We search 11 crystals that contain copper for a longitudinal speed of sound of 2.775 km/s, within 0.080 km/s. Candidates are calculated one by one with MACE-MPA-0 in MACE. The volume per atom of every candidate is known from earlier calculations. The table lists them.

```
candidate	structure	volume per atom (Å³)
Co2CuTe4	spinel	22.153
Ce2CuO4	I4/mmm	13.428
Cu2AgPt	P2	14.479
ErCoCuB2	I-4m2	11.231
Nb2CuRu	P4/mmm	15.744
Cu3BiTe4	I-42m	29.491
GaCd2CuSe4	Cm	26.426
Cu2Ag3	P4/nmm	15.660
Zn5CuO6	P31m	12.364
Cu3Ir	Pmm2	12.734
CuAgPtIr	P3m1	15.049
```

In crystals that contain copper, a larger volume per atom tends to come with a lower longitudinal speed of sound. Earlier results show this, and it steers the next pick. First comes GaCd2CuSe4, with a result of 3.481 km/s. The value is too high. Next comes Cu3BiTe4, whose volume per atom is larger, at 29.491 Å³. It gives 2.800 km/s. This crystal fits. No further candidate is needed.